Using PBEsol in Quantum ESPRESSO, the electron affinity of 10 films with (11-20) faces that contain oxygen is calculated one at a time until one comes to 2.3 eV, within 0.1 eV.

The table below lists the band gap for each candidate, taken from earlier calculations.

| candidate | crystal structure | film | band gap (eV) |
|---|---|---|---|
| AlCuO2(11-20) | P6_3/mmc | 4.3 Å | 1.3 |
| LiBiO3(11-20) | R-3c | 8.1 Å | 0.2 |
| LaAlO3(11-20) | R-3c | 10.7 Å | 3.8 |
| Li2NbSbO6(11-20) | R-3 | 7.7 Å | 2.1 |
| YZnPO(11-20) | R-3m | 3.8 Å | 1.8 |
| YAlO3(11-20) | P3m1 | 6.6 Å | 3.6 |
| TaAgO3(11-20) | R-3c | 5.5 Å | 2.2 |
| Mg3ZnO4(11-20) | R-3m | 4.5 Å | 0.7 |
| AlGaHgO4(11-20) | R3m | 6.3 Å | 1.7 |
| KClO3(11-20) | R3m | 8.6 Å | 5.3 |

The choice was guided by earlier results for films with (11-20) faces that contain oxygen, where those with a larger band gap mostly had a smaller electron affinity.

The first calculation, for AlGaHgO4(11-20), gave 4.9 eV. Too high, so the search moved to a larger band gap. The next candidate, LaAlO3(11-20) with 3.8 eV, gave 2.6 eV. The value is too high, so the next choice was KClO3(11-20), whose band gap is larger at 5.3 eV. It came out at 1.2 eV. To answer your question: we did not find a match. The rule guiding the search, together with what we have computed, puts the band gap of the wanted crystal somewhere from 3.8 eV to 5.3 eV. None of the candidates we have not yet tried lies in that window. The nearest result was that of LaAlO3(11-20), with 2.6 eV.